The aim is to find, among 11 crystals of three elements, one with a mean nearest-neighbour distance of 1.543 Å, to within 0.040 Å. The mean nearest-neighbour distance is calculated with rev-vdW-DF2 in VASP, one candidate at a time. Listed below is the mean atomic mass of each candidate, known beforehand.

```
candidate         mean atomic mass (u)
CaLaC12 (P4/mmm)                    23
WMoS4 (P-6m2)                       68
InCuCl4 (C2/m)                      53
Sc4Te5Se (Cm)                       90
Ga2In4Se9 (C2/m)                    87
MnRuP2 (P2_1/m)                     54
GaBAs2 (P-6m2)                      58
Ga6Te7Se2 (C2/m)                    98
PtReSe4 (P2/m)                     116
WMoO6 (Amm2)                        47
CdPbS2 (Amm2)                       96
```

Earlier results for crystals of three elements show that those with a higher mean atomic mass mostly have a larger mean nearest-neighbour distance, which guides the choice.

Candidate one is InCuCl4: 2.532 Å.

The last result is too high, so a crystal with a lower mean atomic mass comes next: CaLaC12, at 23 u. It gives 1.546 Å.

This crystal is the one sought, and the search ends.